## Matching the minimum optical phonon frequency of AlCuO2 (P6_3/mmc) to a target value through the biaxial strain in the (11-20) plane

At which biaxial strain in the (11-20) plane does the minimum optical phonon frequency of AlCuO2 (P6_3/mmc) come to 64.66 cm⁻¹, within 2.00 cm⁻¹? This is determined with PBEsol in VASP. No settings other than -3.6, -2.4, -1.2 and 0 % were considered in the runs.

A first run at 0 % gives 72.53 cm⁻¹.

Since the value at the extreme setting was already too high, the search is limited to the settings on one side. -2.4 % is tried next and gives 54.82 cm⁻¹.

A straight line through the last two runs reaches the target at about -1.1 %. The nearest available setting, -1.2 %, gives 64.90 cm⁻¹.

This result lies within the tolerance, so no further runs are made.